Screening crystals that contain iron by band gap on the k-point mesh

A band gap on the k-point mesh of 1.21 eV, to within 0.10 eV, is wanted from among 13 crystals that contain iron. The band gap on the k-point mesh is worked out in VASP 6.6.1 with PBE+U, one crystal at a time. Gaps under 0.1 eV are given as zero.

Values of formation energy for the candidates come from earlier calculations and are given below.

| candidate | structure | formation energy (eV/atom) |
|---|---|---|
| BaDyFe4O7 | P2_1 | -2.268 |
| FeSO4F | C2/c | -1.994 |
| BaFeSiO4 | Pnma | -2.846 |
| NaCdFeF6 | P321 | -2.718 |
| Fe3PbSeO8 | Fdd2 | -1.294 |
| K2FeC2O6 | Fdd2 | -1.982 |
| Na6FeO4 | P6_3mc | -1.437 |
| MnFe2AsO6 | R3 | -1.730 |
| CsFeCoF6 | C2/c | -2.717 |
| Mg2VFe3O8 | C2/m | -2.270 |
| Fe3CoP4O16 | Pm | -2.268 |
| V2Mn2FeO8 | Cmce | -2.202 |
| LiFe2PbF9 | C2/c | -2.751 |

Among crystals that contain iron, a higher formation energy has mostly gone with a smaller band gap on the k-point mesh in earlier results. The search uses this as a guide, within crystals that contain iron. Starting with K2FeC2O6, the result is 3.65 eV. That is too high, so next comes a crystal with a higher formation energy: Fe3PbSeO8, at -1.294 eV/atom. It gives 0.66 eV. Joining the last two points with a straight line gives a formation energy near -1.421 eV/atom. Na6FeO4, with -1.437 eV/atom, is nearest among the rest and gives 0.11 eV. Na6FeO4 does not follow the guide: its result is further off. Formation energy alone does not decide the matter, and the search continues. Since the value is too low, MnFe2AsO6 is chosen for its lower formation energy of -1.730 eV/atom. Its result is 1.27 eV. This is the crystal in question, and the search ends.